**Finding the strain along [11-20] under uniaxial stress that gives MoC (WC type) a set density**

The task: find the strain along [11-20] under uniaxial stress that gives MoC (WC type) a density of 8.90 g/cm³, within 0.01 g/cm³. We calculate with PBEsol in the unnamed plane-wave code. Only a fixed set of settings is available: -1.5, -0.75, 0, +0.75 and +1.5 %.

We begin with 0 %. This gives 8.82 g/cm³.

Physics points the way here: stretching a crystal usually lowers its density. With the value too low, we pick -0.75 %. The result is 8.86 g/cm³.

Fit a straight line to the last two points. It predicts the target at about -1.50 %. At -1.5 %, the nearest setting, we obtain 8.90 g/cm³.

We are within the tolerance now, and the search stops after three runs.